This search targets a band gap of 2.99 eV (within 0.01 eV) for MgZnSeS (P3m1) by varying the thickness of a film with (11-20) faces. All runs use r2SCAN in the unnamed code. For this question I was limited to 6, 8.1, 10.1 and 12.1 Å.

A first calculation at 10.1 Å results in 3.08 eV. The value so far exceeds the target. To find the right direction, I make a second run at 12.1 Å and find 3.00 eV. This is close enough to 2.99 eV to meet the tolerance, and I stopped there.